## Identifying a crystal with a prescribed band gap among crystals that contain indium

To find a crystal among 12 crystals that contain indium whose band gap equals 3.05 eV within 0.10 eV, we calculated the band gap candidate by candidate using LAK in VASP. Prior to these calculations, the crystal structures were relaxed with PBEsol. The table below gives the known mean atomic mass for every candidate.

```
candidate     structure  mean atomic mass (u)
InBAs2            P-4m2                  68.9
GaInP2              R3m                  61.6
Sc2Al2GaInN6         Cm                  34.4
AlGaInSb3          P3m1                  96.1
Al2In6Sb7As          Cm                 104.4
ScInSi2O7            C2                  29.8
AlIn3SbP3          Aem2                  73.3
MgIn2Sb              Cm                  93.9
Sc3AlInN5          I4mm                  34.7
YInN2              Cmmm                  57.9
GaIn3P4            Pmmm                  67.3
InAlSb2          Pmn2_1                  96.3
```

Earlier results for crystals that contain indium show that those with a higher mean atomic mass mostly have a smaller band gap, and this trend guided the choice among the candidates.

The search started with YInN2, whose band gap comes out as 1.59 eV. The value falls short of the target, and we therefore selected Sc2Al2GaInN6, whose mean atomic mass of 34.4 u is lower. Its calculation gives 3.08 eV. With agreement within the tolerance, this crystal is the one sought, found after two runs.